For NaPN2 (I-42d), we seek the biaxial strain in the (001) plane at which the birefringence comes to -0.0015 within 0.0020, using PBEsol calculations in VASP. Calculations are available only at -2.4, -1.6, -0.8 and 0 %, so the answer must be chosen from these settings.

At 0 %, the starting point, the result is -0.0149.

The opening run, at the outermost setting, returned a value that is too low. The remaining candidates all lie on one side of it, so -0.8 % follows, with a result of -0.0025.

This agrees with the target of -0.0015 within the tolerance, so the search ends after two runs.